### Finding the share of Ag replaced by Cu that gives ZrTiAg (P4/nmm) the wanted mean nearest-neighbour distance

For ZrTiAg (P4/nmm), the share of Ag replaced by Cu is varied until the mean nearest-neighbour distance is 2.838 Å within 0.007 Å. Each run is a PET-OMat-S calculation in UPET 0.3.1. Runs are possible only at 0, 25, 50, 75 and 100 %.

Run one is at 0 % and gives 2.872 Å.

25 % comes next, because the first run, made at an extreme setting, gave too high a value and left settings on one side only. Result: 2.839 Å. This is within the tolerance, so the search ends.